The goal is a shortest interatomic distance of 4.254 Å, within 0.003 Å, for Ba (bcc), and the setting we vary is the uniaxial strain along z. All runs use PBEsol in the unnamed code. Because runs can only be done at -3, -2.5, -2, -1.5, -1, -0.5, 0, +0.5, +1, +1.5, +2 and +3 %, the question has to be settled at one of these settings.

Starting from -0.5 %, the result is 4.221 Å. Our current value is too low. Physics points the way here: stretching a crystal usually moves its atoms apart. Following that, we moved to 0 % and obtained 4.228 Å. A straight line through the last two runs reaches the target at about +1.86 %. The nearest available setting is +2 %, and it gives 4.256 Å. This meets the tolerance, and the search is finished.